## Search among crystals that contain silicon for a crystal with the wanted maximum zone-centre phonon frequency without LO shift

Which of 12 crystals that contain silicon has a maximum zone-centre phonon frequency without LO shift of 719.37 cm⁻¹, within 20.00 cm⁻¹? We calculate the maximum zone-centre phonon frequency without LO shift for one candidate at a time with LDA in the unnamed plane-wave code. The following table lists the bulk modulus for each candidate, taken from earlier calculations.

<table>
<tr><th>candidate</th><th>structure</th><th>bulk modulus (GPa)</th></tr>
<tr><td>CaCoNiSi2</td><td>I-4m2</td><td>126.8</td></tr>
<tr><td>NbSiC2</td><td>P6_3mc</td><td>207.8</td></tr>
<tr><td>Si3C</td><td>P-4m2</td><td>133.4</td></tr>
<tr><td>Zr5Si2C3</td><td>R-3m</td><td>178.5</td></tr>
<tr><td>Si3SnC4</td><td>P-43m</td><td>205.2</td></tr>
<tr><td>Si3GeC2</td><td>I-4m2</td><td>150.2</td></tr>
<tr><td>SiGeSn2</td><td>Pmm2</td><td>59.1</td></tr>
<tr><td>TiTaSi2</td><td>Cmmm</td><td>170.1</td></tr>
<tr><td>WSiGe2O8</td><td>C2/m</td><td>253.7</td></tr>
<tr><td>Mg8SiGe2Sn</td><td>I4/mmm</td><td>54.2</td></tr>
<tr><td>Si2Ge3C</td><td>I-4m2</td><td>103.4</td></tr>
<tr><td>NiPdSi2</td><td>P2_1/m</td><td>188.3</td></tr>
</table>

For crystals that contain silicon, earlier results indicate that the bulk modulus and the maximum zone-centre phonon frequency without LO shift mostly rise together. The search therefore picks candidates by their bulk modulus.

A calculation on NiPdSi2 opens the search and returns 403.03 cm⁻¹. This is too low, so the next candidate has a higher bulk modulus: WSiGe2O8, at 253.7 GPa. It gives 813.74 cm⁻¹. Since the value is too high, the next choice is NbSiC2, with a lower bulk modulus of 207.8 GPa. The calculation returns 717.84 cm⁻¹. This meets the target of 719.37 cm⁻¹, and the search stops after three runs.